# Search over pressure for a chosen lattice parameter c in AlGaCO (P3m1)

Question: at which pressure does the lattice parameter c of AlGaCO (P3m1) reach 4.9538 Å, within 0.0100 Å? Answered by calculations with RPBE in SIESTA 5.4.2. Available settings for the runs: 0, 5, 10, 15 and 20 GPa. No other values can be run.

First run at 5 GPa: 5.1419 Å. The value is too high. Pressure usually shortens the lattice parameters, so the search moves to 15 GPa, which gives 5.0153 Å.

From a linear estimate through the last two points, the target lies at about 19.9 GPa. The nearest setting available is 20 GPa, which gives 4.9598 Å. That meets the target 4.9538 Å within tolerance. Search stopped after three runs.

Each of the runs above appears in the following table, earliest first.

| pressure (GPa) | c (Å) |
|---|---|
| 5 | 5.1419 |
| 15 | 5.0153 |
| 20 | 4.9598 |